For ScGa2InO6 (R3), which strain along [1-100] under uniaxial stress brings the band gap to 2.612 eV? We accept a result within 0.010 eV. Calculations are done with LDA, using CP2K. The crystal structures were relaxed beforehand with PBEsol. The setting is limited to a fixed set. It can take -2, -1, 0, +1 and +2 %, and nothing in between.

We start at +2 %. The result is 2.593 eV. As the first run was made at an end of the range and fell short, there is just one direction left to explore. Trying 0 % gives 2.688 eV.

So the answer lies between 0 % and +2 %. Next we try +1 %. Result: 2.641 eV. No setting meets the target. +1 % and +2 % are neighbours, and 2.612 eV lies between their results. Neither result is within the tolerance. The closest is +2 %, with 2.593 eV. A straight line between the two results reaches 2.612 eV at about +1.6 %.

Table of runs, in the order made:

| strain (%) | band gap (eV) |
|---|---|
| 2 | 2.593 |
| 0 | 2.688 |
| 1 | 2.641 |